Among 14 crystals that contain antimony, we search for one whose formation energy equals -0.281 eV/atom to within 0.060 eV/atom. Each candidate is calculated in turn with SevenNet-l3i5 in SevenNet. The following table gives the mean atomic mass, already available for all candidates.

| candidate | mean atomic mass (u) |
|---|---|
| Ga3SbAs2 (I-4m2) | 80.13 |
| SbO2 (fluorite) | 51.25 |
| TaNb3In2Ge4Sb2 (I4mm) | 101.95 |
| Na4Zn4Sb2AsP (I4mm) | 58.57 |
| Ag3Bi2SbTe6 (P-3m1) | 135.74 |
| Sr2NbSbO6 (P4/mmm) | 48.59 |
| CoNiSbAs (P3m1) | 78.58 |
| GaIn4SbAs4 (I4mm) | 95.05 |
| In3SbAs2 (I-4m2) | 102.68 |
| SrBiSbO6 (P312) | 57.15 |
| AuSn2Sb2 (C222) | 135.58 |
| Ga3InSb2AsP (Cm) | 84.18 |
| GaInSb2 (P3m1) | 107.02 |
| AlGa5Sb6 (P3m1) | 92.18 |

The choice of candidates is guided by earlier results for crystals that contain antimony, in which a higher mean atomic mass usually came with a higher formation energy.

1. The first candidate is Sr2NbSbO6, and its formation energy comes out as -2.325 eV/atom.
2. As the value is too low, the next candidate should have a higher mean atomic mass. For AuSn2Sb2, with 135.58 u, the calculation gives 0.001 eV/atom.
3. As the value is too high, the next candidate should have a lower mean atomic mass. For GaInSb2, with 107.02 u, the calculation gives -0.114 eV/atom.
4. A linear estimate from the last two results suggests a mean atomic mass near 65.55 u. The closest remaining candidate is Na4Zn4Sb2AsP, with 58.57 u, which yields -0.356 eV/atom.
5. The last two results, joined by a straight line, point to a mean atomic mass of about 73.59 u. We take CoNiSbAs, whose mean atomic mass of 78.58 u is closest, and obtain -0.230 eV/atom.

This crystal is therefore the one being looked for, and the search stops.